Target for BaHgPbSe3 (P-6): a mean nearest-neighbour distance of 2.880 Å, within 0.006 Å. I vary the pressure and calculate each setting with PBE in GPAW 26.7.0. I can only run the calculations at 0, 2, 4 and 8 GPa.

At 0 GPa the first run gives 2.935 Å.

The last result is too high, and pressure usually brings the atoms closer together. I therefore chose 4 GPa as the next setting. Result: 2.876 Å. The result matches the target of 2.880 Å closely enough, so I end the search.